The question is which of 9 crystals of space group P4/mmm that contain tin has an elastic constant C11 of 89 GPa. A tolerance of 5 GPa is allowed. Each candidate is calculated one at a time with PET-OMat-S in UPET 0.3.1.

From earlier calculations we have the following volumes per atom.

```
candidate  volume per atom (Å³)
HgSnTeS                  27.679
AgAu2Sn                  19.832
KLaSn2S6                 25.488
FeCo2SnB                 11.618
SnPbSe2                  28.982
CaHgSn2                  26.422
CaZnSn2                  24.682
Fe2SnPbO6                11.968
CaCdSn2                  26.302
```

Earlier results for crystals of space group P4/mmm that contain tin show a pattern. Those with a larger volume per atom mostly have a lower elastic constant C11. This guides the choice.

1. The first calculation is for KLaSn2S6. It yields 74 GPa.
2. Too low. The next candidate needs a smaller volume per atom. We take CaZnSn2, at 24.682 Å³. The result is 64 GPa.
3. CaZnSn2 did not behave as expected. Its value moved away from the target. The volume per atom alone does not decide the result. We continue. Since the result is too low, AgAu2Sn, whose volume per atom is smaller at 19.832 Å³, was calculated next, giving 91 GPa.

That is the crystal we wanted. The search took three runs.